## Finding the pressure that gives MgCl2 (R-3m) a target minimum optical phonon frequency

Target: a minimum optical phonon frequency of 166.37 cm⁻¹ for MgCl2 (R-3m), within 0.90 cm⁻¹. The setting varied is pressure, and each run is carried out with PBE+D3(BJ) in VASP. Calculations can be carried out only at 0, 1, 2 and 4 GPa, so any answer is restricted to these settings.

The first run, at 0 GPa, gives 156.94 cm⁻¹. With the first run at the limit of the range giving too low a value, the remaining settings all lie on one side of it. Of these, 1 GPa is taken next. The result is 162.20 cm⁻¹.

A linear estimate from the last two results puts the target at roughly 1.8 GPa, so the next run is at 2 GPa. It gives 166.54 cm⁻¹. With this value inside the tolerance, the workflow finishes.